## Screening crystals of space group R-3 for a target band gap

I want to find which of the 10 crystals of space group R-3 reaches a band gap of 1.425 eV, within 0.100 eV. To answer this I calculate one candidate at a time with LDA in GPAW. Before these calculations, all structures had been relaxed with rev-vdW-DF2.

The mean atomic mass of each candidate is known in advance, as listed here.

| candidate | mean atomic mass (u) |
|---|---|
| CrBr3 | 73 |
| MgTiO3 | 24 |
| Sn2S3O12 | 31 |
| GeSbTe3 | 115 |
| FeBr3 | 74 |
| HfCl3 | 71 |
| MoSn2Se6 | 90 |
| HfSnO3 | 69 |
| MoSn2S6 | 58 |
| CrCl3 | 40 |

Earlier results for crystals of space group R-3 show that those with a higher mean atomic mass mostly have a smaller band gap. This relation guides the choice among the candidates.

Starting with FeBr3, I obtain a band gap of 0.000 eV. The value lies below the target, which points to a lower mean atomic mass. The next candidate is CrCl3, with 40 u, and it yields 1.371 eV. That matches the target of 1.425 eV, and the search ends after two runs.